Among 11 chlorine-doped crystals, which one has a substitution energy of 3.6 eV, within 0.1 eV? I find out with PBEsol calculations in the unnamed code, one crystal at a time. Earlier calculations give the change in volume per atom for each candidate, as listed here.

| candidate | crystal structure | defect | change in volume (%) |
|---|---|---|---|
| SrGa2Te2Se2 | Cccm | Cl-doped, cell of 28 atoms | −0.5 |
| CsOs2O6 | Fd-3m | Cl-doped, cell of 36 atoms | 2.3 |
| Mg2Zn3Te5 | R3m | Cl-doped, cell of 40 atoms | −0.4 |
| Mg2ZnCd2S5 | Imm2 | Cl-doped, cell of 30 atoms | 2.0 |
| Ca2GeO4 | P2_1/c | Cl-doped, cell of 28 atoms | 5.3 |
| CdCu2SnTe2Se2 | Fmm2 | Cl-doped, cell of 32 atoms | −1.4 |
| InP | rock salt | Cl-doped, cell of 32 atoms | 1.3 |
| Zn2GaAgSe4 | I-42m | Cl-doped, cell of 32 atoms | 1.1 |
| Hf5Te4 | I4/m | Cl-doped, cell of 27 atoms | −1.4 |
| RuO2 | Pa-3 | Cl-doped, cell of 24 atoms | 4.1 |
| Mg2Pb4Se3S3 | Cm | Cl-doped, cell of 24 atoms | 0.7 |

I choose the candidates using a trend from earlier results: among chlorine-doped crystals, the substitution energy is mostly higher where the change in volume per atom is larger. My first calculation is for Cl-doped Hf5Te4, which gives 0.5 eV. Since the value is too low, I move to Cl-doped Mg2ZnCd2S5, whose change in volume per atom is larger at 2.0 %. The result is 1.0 eV. I need a higher value, so I go to a crystal with a larger change in volume per atom. For Cl-doped Ca2GeO4, with 5.3 %, I get 3.6 eV. I have found my crystal. Cl-doped Ca2GeO4 comes to 3.6 eV, after three runs in total.